We are given 16 crystals that contain iodine. We look for one whose band gap equals 1.288 eV to within 0.100 eV. Each candidate is calculated separately with PBEsol in Elk. The mean atomic mass of each candidate is already known. It is listed below.

| candidate | mean atomic mass (u) |
|---|---|
| K2IBr (P4/mmm) | 71 |
| InAgI2 (I4/mcm) | 119 |
| LuI2 (fluorite) | 143 |
| TlI (CsCl type) | 166 |
| Na4I3Br (Pm-3m) | 69 |
| TlAgI2 (I4/mcm) | 142 |
| Rb2SI3Br3 (R3m) | 91 |
| NaI (rock salt) | 75 |
| KI (CsCl type) | 83 |
| KI (rock salt) | 83 |
| SrI2 (fluorite) | 114 |
| RbI (CsCl type) | 106 |
| Na2IBr (P4/mmm) | 63 |
| Cs2IBr (P4/mmm) | 118 |
| CsCaI2Br (Pmmm) | 101 |
| CsI (CsCl type) | 130 |

We can use a trend found in earlier results for crystals that contain iodine. In these crystals, the band gap is mostly smaller where the mean atomic mass is higher. That guides our choice.

1. Step 1: calculate Na2IBr. The result is 3.731 eV.
2. We are above the target. We therefore move to a higher mean atomic mass. The candidate SrI2 has 114 u and gives 2.965 eV.
3. That value is too high. A higher mean atomic mass should help, so we try TlAgI2 (142 u). The result is 1.228 eV.

The result agrees with the target 1.288 eV within the tolerance. The search ends with this crystal after three runs.